# Search among films with (100) faces for a target density of states near the Fermi level

This search determines which of 13 films with (100) faces reaches a density of states near the Fermi level of 0.614 states/eV per atom within 0.030 states/eV per atom. The density of states near the Fermi level is obtained with PBEsol in SIESTA, for one candidate per run. For each candidate, the mean nearest-neighbour distance from earlier calculations is as follows.

\begin{tabular}{lrrr}
\hline
candidate & crystal structure & film & mean nearest-neighbour distance (Å) \\
\hline
Zr2Pd(100) & I4/mmm & 8.3 Å & 2.7967 \\
KMg3Hg2Bi3(100) & – & 7 Å, Hg at the surface & 3.0451 \\
PdPtSi(100) & I-4m2 & 10.1 Å & 2.4194 \\
Cr2SeO3(100) & – & 9 Å, Se at the surface & 1.9274 \\
NbW3Mo(100) & – & 13 Å, Nb at the surface & 2.6734 \\
TiGaSb(100) & Fdd2 & 3.9 Å & 2.6246 \\
ZrTiSiGe(100) & P2\_1/m & 9.7 Å & 2.5691 \\
NiPt2Te3(100) & – & 8 Å, Te at the surface & 2.5145 \\
NiPt2Te2Se(100) & – & 8 Å, Se at the surface & 2.4941 \\
RhRu5(100) & C2/m & 19.6 Å & 2.6169 \\
CaNi2Si2(100) & I4/mmm & 7.9 Å & 2.3824 \\
La2CdRh2(100) & P4/mbm & 7.6 Å & 2.7025 \\
MgGaN(100) & P4/nmm & 7.9 Å & 1.9503 \\
\hline
\end{tabular}

Earlier results for films with (100) faces show that those with a larger mean nearest-neighbour distance mostly have a higher density of states near the Fermi level. This guides the choice of candidates. The first candidate is CaNi2Si2(100). Its density of states near the Fermi level is 0.577 states/eV per atom. The value is too low. PdPtSi(100), with its larger mean nearest-neighbour distance of 2.4194 Å, is calculated next and yields 0.374 states/eV per atom. The value for PdPtSi(100) deviates from the trend expected from its mean nearest-neighbour distance. Factors other than mean nearest-neighbour distance evidently contribute. The search goes on. To raise the result, La2CdRh2(100) is chosen, whose mean nearest-neighbour distance is larger (2.7025 Å). Its value is 0.617 states/eV per atom. The value lies within the tolerance around the target of 0.614 states/eV per atom, so this crystal is the one sought.